**Step by step: reaching a chosen strain normal to the plane in Zr3HfO8 (P-4m2) by changing the biaxial strain in the (001) plane**

Here we search for the biaxial strain in the (001) plane that gives Zr3HfO8 (P-4m2) a strain normal to the plane of −0.3 %, with a tolerance of 0.1 %, by running PBEsol calculations in Quantum ESPRESSO. Runs are available at -1.5, -0.75, +0.75 and +1.5 % and at no other settings.

A first calculation at +1.5 % yields −0.6 %. It helps to recall that a crystal that is stretched in a plane usually gets thinner across it. With the value too low, this points us toward −0.75 %, which gives 0.3 %. A linear estimate from the last two runs points to about +0.75 %. The nearest setting available is +0.75 %, and there the result is −0.3 %. That is within the tolerance, and no further runs are needed.